Target: a change in volume per atom of 1.578 %, give or take 0.100 %. Candidates: 13 point defects in crystals that contain arsenic. Method: GFN1-xTB in tblite, one crystal per run.

From earlier calculations, the distance to the site's neighbours of each candidate is already known:

| candidate | crystal structure | defect | mean distance to neighbours (Å) |
|---|---|---|---|
| AlGa4As5 | R3m | In-doped, cell of 30 atoms | 2.6612 |
| In2AsP | Cm | S-doped, cell of 24 atoms | 2.6137 |
| Al5Ga3As8 | P3m1 | Zn-doped, cell of 48 atoms | 2.5441 |
| In5As2P2N | R3m | 25% Se | 2.6609 |
| Al4GaAs5 | Imm2 | S-doped, cell of 30 atoms | 2.4466 |
| GaAlAs2 | P-4m2 | Sn-doped, cell of 32 atoms | 2.7015 |
| In6As5P | P3m1 | Se-doped, cell of 48 atoms | 2.6830 |
| GaAl3As4 | R3m | Pb-doped, cell of 32 atoms | 2.7745 |
| AlGa2InAs4 | P3m1 | 25% Sn | 2.6498 |
| AlIn2AsP2 | P3m1 | Te-doped, cell of 24 atoms | 2.8413 |
| Al4Ga2As3P3 | P3m1 | Zn-doped, cell of 48 atoms | 2.5068 |
| In4SbAsP2 | P-42m | Te-doped, cell of 32 atoms | 2.8414 |
| Al2GaAsP2 | I-4m2 | 25% Pb | 2.7843 |

Earlier results for point defects in crystals that contain arsenic show that those with a larger distance to the site's neighbours mostly have a larger change in volume per atom. That guides the choice here.

S-doped Al4GaAs5 first. Its change in volume per atom is 0.565 %. The value falls short. A larger distance to the site's neighbours should help, so Zn-doped Al4Ga2As3P3, at 2.5068 Å. It gives 0.227 %. The rule of thumb fails for Zn-doped Al4Ga2As3P3: its result moves away from the target. The distance to the site's neighbours is not the whole story, and we keep going. Since that is too low, we pick a crystal with a larger distance to the site's neighbours, namely AlGa2InAs4 with 25% Sn at 2.6498 Å. It gives 1.620 %. This crystal meets the condition, and the search ends here.